## Which of the crystals of space group P-3m1 reaches the wanted formation energy

This search goes through 10 crystals of space group P-3m1 until one reaches a formation energy of -1.0263 eV/atom within 0.0300 eV/atom. Calculations use LDA in VASP, one candidate at a time.

Previous calculations provide the volume per atom of every candidate, as listed below.

```
candidate    volume per atom (Å³)
AuPdSn2                     20.46
Pb2Bi2Se5                   27.47
CaZn2Sb2                    23.95
ZnCu2SnO4                   12.64
GeBi2Sb2Te7                 30.62
InCuI4                      29.79
Pt3Si2                      15.60
TaMo3N4                      9.88
BaSr2Sn3O9                  13.27
VCrMo2N4                     8.91
```

In earlier results for crystals of space group P-3m1, the formation energy is mostly higher where the volume per atom is larger. The search relies on this within these crystals. For InCuI4, the first candidate, the calculated formation energy is -0.5663 eV/atom. The result is above the target. We move to a smaller volume per atom and try CaZn2Sb2 (23.95 Å³), which gives -0.4510 eV/atom. Contrary to the rule of thumb, CaZn2Sb2 moved the result away from the target. The volume per atom alone does not decide. Since the value is too high, we choose Pt3Si2, whose volume per atom is smaller at 15.60 Å³. The result is -0.5488 eV/atom. Since the value is too high, we choose TaMo3N4, whose volume per atom is smaller at 9.88 Å³. The result is -0.9648 eV/atom. A straight line through the last two results puts the target at a volume per atom of about 9.03 Å³. Of the remaining candidates, VCrMo2N4 comes nearest (8.91 Å³) and gives -1.0319 eV/atom. It is the crystal that was looked for, found after five runs.